At what share of As replaced by Bi does the mean nearest-neighbour distance of YAs (rock salt) come to 3.0615 Å, within 0.0100 Å? To answer this, we ran calculations with PET-OMAD-S in UPET at a sequence of settings. Only the settings 0, 25, 50, 75 and 100 % were available for runs, and no values between them have been computed.

The first run, at 0 %, gave 2.8747 Å. Since the first result was too low and had come from a setting at the edge of the range, every remaining candidate lay on a single side of it. The search moved to 25 %, and this run gave 2.9447 Å. Following a straight line through the previous two results, we expected to meet the target at about 67 %. The closest available setting, 75 %, gave 3.0628 Å. This lies within the tolerance, so the search ended here after three runs.